Target: an ionisation energy of 5.56 eV for Ge (diamond), with a tolerance of 0.05 eV. The setting to vary is the thickness of a hydrogen-capped film with (001) faces, and the calculations use r2SCAN+D3(BJ) in GPAW. The geometries were taken from an earlier relaxation with PBEsol. The settings available for the runs are 4.3, 8.5, 12.8 and 17.1 Å, and no others.

We start at 17.1 Å and get 4.58 eV. The value from the first run, made at the extreme setting, is too low. With only one direction left, we take 8.5 Å next. The result is 4.95 eV. This moved in the right direction, though not far enough. The next run is further on, at 4.3 Å, and gives 5.59 eV. This meets the target of 5.56 eV within the tolerance. The search is complete.

Here is every run from the steps above, listed in the order we made them.

| thickness (Å) | ionisation energy (eV) |
|---|---|
| 17.1 | 4.58 |
| 8.5 | 4.95 |
| 4.3 | 5.59 |